Calculations with PBEsol in VASP are used to find, among 12 crystals that contain cadmium, a crystal with a formation energy of −2.3837 eV/atom, within 0.0700 eV/atom. The candidates are treated one at a time.

The mean nearest-neighbour distance of each candidate is known from earlier calculations and is listed in the following table.

| candidate | mean nearest-neighbour distance (Å) |
|---|---|
| MgZnCd2O4 (Pmma) | 2.2560 |
| Sc2Al3InCd3O12 (Cm) | 1.9780 |
| MgCd3Sn2O6 (P3m1) | 2.1632 |
| CdGeBiP (R3m) | 2.5556 |
| SrCd2Ge2 (I4/mmm) | 2.8027 |
| Cd2GeSnAs4 (Aem2) | 2.5208 |
| CsKCdSe2 (P-4m2) | 3.0037 |
| Mg2CdCoO4 (Pm) | 1.9819 |
| Be2Cd4Te5Se (Pmm2) | 2.6025 |
| Zn2Cd2TeSe3 (P3m1) | 2.5303 |
| Mg3ZnCd2Te6 (Cm) | 2.7233 |
| CdPbSeS (P3m1) | 2.6305 |

For crystals that contain cadmium, previous results suggest that the mean nearest-neighbour distance and the formation energy tend to rise together: those with a larger mean nearest-neighbour distance mostly have a higher formation energy. This serves as a guide in the present search.

The search begins with Cd2GeSnAs4, for which the calculation gives −0.0331 eV/atom.

The result is above the target, which points to a crystal with a smaller mean nearest-neighbour distance. For Sc2Al3InCd3O12, with a mean nearest-neighbour distance of 1.9780 Å, the value obtained is −2.4154 eV/atom.

As this value is within the tolerance of the target, the search is concluded, and this crystal is the one sought.